For CdPbS2O6 (Pm), the question was at which biaxial strain in the (001) plane its effective hole mass would equal 1.64 mₑ, within 0.01 mₑ. It was answered with PBEsol calculations run in VASP 6.6.1. The settings open to the runs were limited to -0.75, 0, +0.75 and +1.5 %.

The starting point was 0 %, where the value came out as 1.60 mₑ. The value fell short of the target, and one run alone gave no direction. A run at +1.5 % followed and gave 1.50 mₑ. A linear estimate from the last two runs put the target at about -0.60 %, so the next run was at -0.75 %, the closest setting available. It gave 1.63 mₑ. This met the target within the tolerance. In all, three runs were made.